The question here is at which share of Zn replaced by Be the lattice parameter a of ZnTe (zinc blende) reaches 6.1182 Å, within 0.0200 Å, and we answer it with r2SCAN calculations in the unnamed plane-wave code. Only the settings 0, 25, 50, 75 and 100 % are available for runs, so the search is limited to these.

Starting from 50 %, the result is 5.8891 Å. The value is too low, and one run cannot show which direction helps, so we add a run at 100 %, giving 5.6574 Å. Drawing a straight line through the last two results puts the target near 1 %, so we run at 0 %, the closest setting available, and get 6.1137 Å. This meets the tolerance, and the search is finished.